For MgFePbH6 (F-43m), the pressure is sought at which the lattice parameter a equals 6.67 Å to within 0.02 Å. Each run uses PBEsol in GPAW 26.7.0. Calculations are available only at 0, 4, 8, 12 and 16 GPa.

The search begins at 0 GPa, with a result of 6.89 Å. It is known that pressure usually shortens the lattice parameters. With the value so far too high, the search moves to 4 GPa, which yields 6.77 Å. From a linear estimate through the last two points, the target lies at about 7.3 GPa. The run at the nearest available setting, 8 GPa, gives 6.66 Å. With this result inside the tolerance, the search is complete after three runs.